The density of states near the Fermi level of TaCo3 (Cu3Au type) as a function of thickness of a film with (111) faces, and where it hits the target

This search concerns TaCo3 (Cu3Au type): which thickness of a film with (111) faces gives a density of states near the Fermi level of 1.4 states/eV per atom, within 0.1 states/eV per atom? Each run is a PBE calculation in GPAW. We can only run the calculations at 4.2, 6.3, 8.4 and 10.5 Å.

First setting: 8.4 Å. Result: 1.6 states/eV per atom. Since the value is too high and one run cannot tell the direction, we also run at 6.3 Å. The result is 1.8 states/eV per atom.

Since the step went the wrong way, we run at 10.5 Å on the opposite side and get 1.4 states/eV per atom. That is within the tolerance, and the search ends after three runs.